### On the share of Zn replaced by Cd required for a chosen maximum zone-centre vibration frequency in ZnS (zinc blende)

The task is to determine the share of Zn replaced by Cd that brings the maximum zone-centre vibration frequency of ZnS (zinc blende) to 297.1 cm⁻¹ ± 2.0 cm⁻¹, by calculations with PBEsol in Quantum ESPRESSO 7.5. Only the settings 0, 25, 50, 75 and 100 % can be computed.

Run one is made at 25 % and gives 320.4 cm⁻¹. A second point is needed, as the first is too high and says nothing about the trend. At 50 % the value is 306.6 cm⁻¹. A straight line through the last two runs reaches the target at about 67 %. The nearest available setting is 75 %, which gives 297.8 cm⁻¹. This meets the tolerance. The search is complete.